**Shear modulus among crystals that contain fluorine**

Which of 13 crystals that contain fluorine has a shear modulus of 34 GPa, within 1 GPa? The shear modulus is calculated with PBE in CP2K 2026.2, one candidate at a time.

Values of mean nearest-neighbour distance from earlier calculations are available for all candidates and are shown in the following table.

```
candidate                 mean nearest-neighbour distance (Å)
NaInF4 (R-3m)                                            2.22
LaLuF6 (P2/m)                                            2.30
SrPbF4 (R-3m)                                            2.56
RbKCd2F6 (Fm-3m)                                         2.44
CaPbF4 (R-3m)                                            2.44
MnF2 (rutile)                                            2.12
KSnF3 (cubic perovskite)                                 2.57
NbSeF2 (P4/mmm)                                          2.17
NaLi2F3 (Immm)                                           2.06
ZnF2 (rutile)                                            2.07
LuYF6 (P2/m)                                             2.24
NaScF4 (R-3m)                                            2.15
RbKCu2F6 (Fm-3m)                                         2.23
```

Within crystals that contain fluorine, earlier results link a larger mean nearest-neighbour distance to a lower shear modulus in most cases. Candidates are chosen with this in mind.

1. For NaScF4, the first candidate, the shear modulus comes out at 29 GPa.
2. Too low. Next is NaLi2F3, whose mean nearest-neighbour distance is smaller at 2.06 Å. Result: 35 GPa.

The search therefore ends: this is the crystal sought.